**Tuning the volume per atom of Cd5SeS4 (Imm2) through the strain along [001] under uniaxial stress**

The target is a volume per atom of 26.088 Å³ for Cd5SeS4 (Imm2). A deviation of up to 0.008 Å³ is acceptable. We change the strain along [001] under uniaxial stress and calculate with PET-MAD-S 1.6 in UPET 0.3.1. Keep in mind that only a few settings are available. They are -2.4, -1.2, 0, +1.2 and +2.4 %.

The first run is at 0 %. It gives 26.010 Å³. The current value is too low. Here the physics helps, since stretching a crystal usually gives it more volume. The next setting is therefore +1.2 %. It gives 26.048 Å³. From the last two runs, a linear estimate gives about +2.5 %. The nearest available setting is +2.4 %. It yields 26.084 Å³. We have hit the target within the tolerance. The search is over.

Every run we made so far appears in the table below. The runs are listed from first to last.

| strain (%) | volume per atom (Å³) |
|---|---|
| 0 | 26.010 |
| 1.2 | 26.048 |
| 2.4 | 26.084 |